At which biaxial strain in the (001) plane does the minimum direct gap of Ta3VO10 (Amm2) come to 2.086 eV, within 0.010 eV? Calculations with PBEsol, carried out in the unnamed code, are used to answer this. Runs are possible at -1.6, -0.8, 0, +0.8 and +1.6 %, and at no intermediate or other setting.

A first run is made at 0 %. It gives 2.031 eV.

The result lies below the target, and one run alone does not indicate the direction of change. A second run at +1.6 % gives 1.918 eV.

Taking the last two runs and assuming a straight line, the target is expected near -0.78 %. The nearest possible setting is -0.8 %, and it gives 2.087 eV.

The target is thus met within the tolerance, and the search concludes after three runs.

All of the runs discussed above appear in the following table, in chronological order.

| strain (%) | minimum direct gap (eV) |
|---|---|
| 0 | 2.031 |
| 1.6 | 1.918 |
| -0.8 | 2.087 |